# Finding the share of Ge replaced by C that gives Si5Ge3 (P-43m) the wanted volume per atom

Calculations with CP2K 2026.2 at the LDA level are employed to determine the share of Ge replaced by C at which the volume per atom of Si5Ge3 (P-43m) equals 17.1 Å³ within 0.4 Å³. In practice this question can only be addressed at 0, 33.3, 66.7 and 100 %, since these are the only settings at which runs are possible.

At 66.7 %, the initial calculation yields 14.4 Å³.

This value is too low, and since a single run cannot show which direction to take, a second run is made at 33.3 %, giving 17.2 Å³. With 17.2 Å³ at 33.3 %, the target of 17.1 Å³ is met after two runs.